The aim is to find the pressure at which SnO2 (rutile) has a volume per atom of 12.113 Å³ to within 0.020 Å³, using PBEsol in VASP 6.6.1. The settings open to us are limited to 0, 1.5, 3 and 6 GPa.

The run at 0 GPa comes out at 12.214 Å³. So far the result is too high, and pressure lowers the volume per atom. That points to 3 GPa, which gives 12.027 Å³. From the last two runs, a linear estimate gives roughly 1.6 GPa. The run at 1.5 GPa, the closest available, yields 12.119 Å³. This is close enough to 12.113 Å³, and the search ends after three runs.

The table below summarises each run in turn, in the order carried out.

\begin{tabular}{lr}
\hline
pressure (GPa) & volume per atom (Å³) \\
\hline
0 & 12.214 \\
3 & 12.027 \\
1.5 & 12.119 \\
\hline
\end{tabular}